The task is to find, among 12 crystals that contain cadmium, a crystal whose elastic constant C13 lies within 2 GPa of 34 GPa. Candidates are calculated one after the other with PET-OMat-S in UPET.

Earlier calculations give the following volume per atom for each of the candidates.

<table>
<tr><th>candidate</th><th>structure</th><th>volume per atom (Å³)</th></tr>
<tr><td>Cd7Ge</td><td>P4/mmm</td><td>22.628</td></tr>
<tr><td>Li2CdGeTe4</td><td>I-42m</td><td>31.926</td></tr>
<tr><td>CdCuSe2</td><td>R3m</td><td>24.855</td></tr>
<tr><td>Mg2Cd4Se3S3</td><td>P3m1</td><td>26.969</td></tr>
<tr><td>CdRhGe3</td><td>I4mm</td><td>19.215</td></tr>
<tr><td>K4CdAs2</td><td>R-3m</td><td>39.565</td></tr>
<tr><td>CdNiS2</td><td>R3m</td><td>20.434</td></tr>
<tr><td>NaCdSb</td><td>P4/nmm</td><td>28.438</td></tr>
<tr><td>Mg4CdO5</td><td>I-4m2</td><td>13.132</td></tr>
<tr><td>Cd2TeSe</td><td>P-4m2</td><td>33.051</td></tr>
<tr><td>Cd7Te5Se2</td><td>R3m</td><td>34.454</td></tr>
<tr><td>Zn2CdHgTe4</td><td>P-42m</td><td>32.941</td></tr>
</table>

Since earlier results for crystals that contain cadmium show that those with a larger volume per atom mostly have a lower elastic constant C13, the volume per atom of each candidate offered a guide to where its elastic constant C13 would lie.

The first result is that of Cd7Te5Se2: 24 GPa. With the value too low, a candidate with a smaller volume per atom follows. Li2CdGeTe4, whose volume per atom is 31.926 Å³, gives 19 GPa. The rule of thumb does not hold for Li2CdGeTe4, whose result moved away from the target. Other factors besides the volume per atom play a part, and the search goes on. With the value too low, a candidate with a smaller volume per atom follows. Mg2Cd4Se3S3, whose volume per atom is 26.969 Å³, gives 35 GPa. This is the crystal sought, since its result meets the target of 34 GPa.